For ZnO (zinc blende), the isotopically pure lattice thermal conductivity at 300 K depends on the pressure. The search seeks an isotopically pure lattice thermal conductivity at 300 K of 73.3 W/(m K), within 0.1 W/(m K). The calculations use UPET with PET-MAD-S 1.6+D3(BJ). The possible settings are 0, 2, 4 and 8 GPa. Values between them were not calculated.

The search starts at 8 GPa. This gives 63.0 W/(m K). A result that is too low at an extreme setting leaves settings on one side only. The search therefore continued with 4 GPa. This run gave 70.9 W/(m K). By a linear estimate, the target lies at about 2.8 GPa. The run is made at 2 GPa, the nearest possible setting. It yields 73.0 W/(m K). The step went in the right direction but fell short. At 0 GPa, further along, the value is 73.3 W/(m K). This is close enough to the target. The search took four runs in all.

The runs are collected in the table below. They are listed in the order in which they were carried out.

```
pressure (GPa)  lattice thermal conductivity at 300 K, single isotopes (W/(m K))
8                                                                           63.0
4                                                                           70.9
2                                                                           73.0
0                                                                           73.3
```